ZrTi3Si4 (Pm): setting the volume per atom by means of the biaxial strain in the (001) plane

The question is at which biaxial strain in the (001) plane the volume per atom of ZrTi3Si4 (Pm) reaches 15.2 Å³, within 0.1 Å³. Calculations with PET-OMat-S in UPET provide the answer. Calculations are available only at -3, -2, -1 and 0 %, so the search is confined to these settings.

At 0 %, the initial run yields 15.7 Å³.

It is known that stretching a crystal usually gives it more volume. As the result so far was too high, the search continued with −2 %, yielding 15.4 Å³.

According to a linear estimate from the last two runs, the target lies near −3.3 %. At −3 %, the nearest setting available, the calculation yields 15.2 Å³.

This lies within the tolerance, and the search ended there.